**Screening crystals that contain fluorine for a target maximum zone-centre phonon frequency without LO shift**

The search covers 10 crystals that contain fluorine. Sought: a maximum zone-centre phonon frequency without LO shift of 441.9 cm⁻¹ within 10.0 cm⁻¹, calculated with PET-MAD-S 1.6 in UPET, one candidate per run.

Mean nearest-neighbour distance of each candidate, from earlier calculations:

| candidate | structure | mean nearest-neighbour distance (Å) |
|---|---|---|
| ScTlF4 | P4/mmm | 2.184 |
| AlAgPt2F12 | P-1 | 1.891 |
| LaMg2Te3F | P-6m2 | 2.829 |
| La2Br3F3 | P-6 | 2.727 |
| Na3YF6 | P2_1/c | 2.190 |
| Cs2NaF3 | P-3m1 | 2.730 |
| Cd2PbF6 | I4/mmm | 2.376 |
| Rb4VGaF12 | P-3m1 | 2.051 |
| Ba2GeSnF12 | C2/m | 1.999 |
| BaAlS2F | P4/mmm | 2.406 |

Earlier results for crystals that contain fluorine show that a larger mean nearest-neighbour distance mostly goes with a lower maximum zone-centre phonon frequency without LO shift. This guides the choice of the next candidate.

First candidate: LaMg2Te3F, with a maximum zone-centre phonon frequency without LO shift of 279.1 cm⁻¹. Since the value is below the target, BaAlS2F follows, with its smaller mean nearest-neighbour distance of 2.406 Å. It gives 305.8 cm⁻¹. Being below the target, this result points to a crystal with a smaller mean nearest-neighbour distance. ScTlF4, whose mean nearest-neighbour distance is 2.184 Å, gives 512.1 cm⁻¹. The last two results, joined by a straight line, place the target near a mean nearest-neighbour distance of 2.260 Å. Of the remaining candidates, Na3YF6 (2.190 Å) is closest. Result 481.1 cm⁻¹. The result is too high. The next candidate is Cd2PbF6, with a larger mean nearest-neighbour distance of 2.376 Å. It gives 382.1 cm⁻¹. End of search, five runs in total. By the results and the rule used to choose candidates, the mean nearest-neighbour distance sought lies between 2.190 Å and 2.376 Å. No untried candidate has a mean nearest-neighbour distance in this window. Closest: Na3YF6, with 481.1 cm⁻¹.